Using PET-OMat-S in UPET, we searched for the strain along [001] under uniaxial stress that brings the transverse strain of Ga2AsP (Cm) to 0.182 %, with a tolerance of 0.030 %. Only the settings -2, -1, +1 and +2 % were available for runs, and no values between them have been computed.

The search opened with a run at +2 %, which gave −0.287 %.

Since a crystal that is stretched in one direction usually shrinks across it, and the value found so far was too low, the search shifted to −1 %, where the result was 0.161 %. That is close enough to the target of 0.182 %, and no further runs were needed.